## The band gap of SiGeSnN4 (Pm) as a function of biaxial strain in the (100) plane

We want to find the biaxial strain in the (100) plane at which the band gap of SiGeSnN4 (Pm) comes to 2.69 eV, to within 0.02 eV, and use HSE06@PBE calculations in GPAW for this purpose. The crystal structures used here had been relaxed beforehand with PBEsol. Runs exist for -4.5, -3, -1.5 and 0 % and for no other settings, so the question has to be answered on this grid.

The search begins at -1.5 %, where the value is 2.82 eV.

This value lies above the target. One run alone does not tell us in which direction to go, so we try -3 % next and obtain 2.70 eV. Since this lies within the tolerance, no further runs are needed. In total the search took two runs.